Crystals that contain oxygen: identification of a crystal with a target shear modulus

Among 16 crystals that contain oxygen, one with a shear modulus of 88 GPa (tolerance 2 GPa) is sought. Each candidate is calculated in turn at the PBEsol level in the unnamed code.

Values of formation energy for each candidate, from earlier calculations, are listed below.

| candidate | structure | formation energy (eV/atom) |
|---|---|---|
| CdBiO3 | R3 | -1.06 |
| Li3AlGa2O6 | Cm | -2.09 |
| LuWO4 | Cmmm | -2.65 |
| Mg2ZnCdO4 | P3m1 | -1.92 |
| ScAlIn2O6 | C2/m | -2.39 |
| In2Ag2S3O | Pm | -0.53 |
| LaWO4 | Cmmm | -2.54 |
| La2ScInO6 | P2_1/c | -3.09 |
| Ti2SnPbO6 | I4mm | -2.37 |
| Cd2BiSbO6 | R3 | -1.27 |
| MgCdO2 | P4/nmm | -1.84 |
| Ba2CeRuO6 | Fm-3m | -2.57 |
| Lu2ScAlO6 | C2/m | -3.41 |
| Y2ScAlO6 | C2/m | -3.47 |
| La2ScAlO6 | C2/m | -3.49 |
| Zn2CdO3 | Cmc2_1 | -1.32 |

Earlier results show that shear moduli of crystals that contain oxygen mostly fall as their formation energies rise. The choice of candidates follows this. CdBiO3 is calculated first and gives 35 GPa. Too low. Moving to a lower formation energy, the next run is Lu2ScAlO6 (formation energy -3.41 eV/atom), with a result of 72 GPa. Since the value is below the target, La2ScAlO6 is chosen next for its lower formation energy of -3.49 eV/atom. It yields 87 GPa. This meets the target of 88 GPa, so the search ends with this crystal after three runs.